**The work function we want: a search through films with (110) faces**

The question is which of 9 films with (110) faces has a work function of 3.25 eV, within 0.07 eV. I calculate the work function with PBEsol in GPAW, one candidate at a time. Earlier calculations give the mean nearest-neighbour distance for each candidate, listed below.

\begin{tabular}{lrrr}
\hline
candidate & crystal structure & film & mean nearest-neighbour distance (Å) \\
\hline
InAuSn2(110) & P4/mmm & 4.8 Å & 2.99 \\
Ti2ZnPd(110) & – & 9 Å, Pd at the surface & 2.62 \\
FeRh(110) & CsCl type & 8.4 Å & 2.53 \\
LiSc2Pt(110) & Heusler & 6.9 Å & 2.77 \\
TiNiSi(110) & half-Heusler & 5.9 Å & 2.32 \\
IrRu(110) & P4/mmm & 5.7 Å & 2.62 \\
NaPb(110) & P4/mmm & 11.9 Å & 3.26 \\
HfAl(110) & Cmcm & 9.3 Å & 2.71 \\
Co3Pd(110) & Pmmm & 8.3 Å & 2.41 \\
\hline
\end{tabular}

The choice follows a trend from earlier results for films with (110) faces: a larger mean nearest-neighbour distance mostly comes with a smaller work function. For FeRh(110), the first candidate, the work function comes out at 4.95 eV. That is too high, so I take a crystal with a larger mean nearest-neighbour distance next: NaPb(110), whose mean nearest-neighbour distance is 3.26 Å. It gives 3.18 eV. That is within the tolerance, so this is the crystal the search was for.